At which pressure does the mean nearest-neighbour distance of HgAsI2N (Amm2) come to 2.2863 Å, within 0.0010 Å? We answer this with rev-vdW-DF2 calculations in Quantum ESPRESSO. Only the following settings can be computed: 0, 1.5, 3 and 6 GPa.

We start at 0 GPa. The result is 2.3074 Å. The value so far is too high. We know that pressure usually brings the atoms closer together. The next setting is therefore 3 GPa. It gives 2.2953 Å. From the last two runs, a straight line gives about 5.2 GPa. We take 6 GPa, the nearest setting. It returns 2.2870 Å. This is close enough. The search is complete after three runs.